We calculate the volume per atom of 12 crystals that contain tungsten one by one with SevenNet-0 in SevenNet 0.13.0 until one reaches 13.66 Å³ within 0.30 Å³. For all candidates, the mean atomic mass is known in advance, as the following table shows.

| candidate | mean atomic mass (u) |
|---|---|
| MnW (CsCl type) | 119.4 |
| Zr2V2WMo (C2/m) | 94.0 |
| CoPtW8Si2 (P422) | 148.4 |
| NbW2CN2 (P3m1) | 83.4 |
| TaW (P2/m) | 182.4 |
| TiW2 (I4/mmm) | 138.5 |
| TaWMo2 (Heusler) | 139.2 |
| WMo (Cmme) | 139.9 |
| VW2N3 (P-6m2) | 76.8 |
| CrW2Mo5N8 (Pm) | 63.2 |
| HfWN2 (P-3m1) | 97.6 |
| HfWN2 (P4/mmm) | 97.6 |

Earlier results establish a rule that holds for crystals that contain tungsten: the mean atomic mass and the volume per atom mostly rise together. This rule steers the search.

The first candidate is HfWN2 (P-3m1), and its volume per atom comes out as 10.66 Å³.

This is too low, so we turn to a crystal with a higher mean atomic mass: TiW2, with 138.5 u, which gives 15.93 Å³.

A linear estimate from the last two results places the target near a mean atomic mass of 120.9 u. The nearest remaining candidate is MnW (119.4 u), which yields 13.67 Å³.

With this value within the tolerance, the search has found its crystal after three runs.